Hf3Ti2Nb2C7 (Imm2): pressure required for a given mean nearest-neighbour distance

Problem: at which pressure does the mean nearest-neighbour distance of Hf3Ti2Nb2C7 (Imm2) reach 2.205 Å, within 0.003 Å? Calculations with PBEsol in VASP answer this. Only the following settings are available for calculation: 0, 5, 10 and 20 GPa.

Starting at 20 GPa gives 2.165 Å. The last result is too low, and pressure usually brings the atoms closer together. Accordingly, 5 GPa is tried next. It yields 2.199 Å. The last step went the right way but not far enough, so the next run is at 0 GPa, further on. It gives 2.213 Å. Between 0 GPa and 5 GPa there is no further setting, and the target 2.205 Å falls between their results. Neither is within the tolerance. The best available setting is 5 GPa, which gives 2.199 Å. Interpolating linearly gives an estimate of about 2.9 GPa.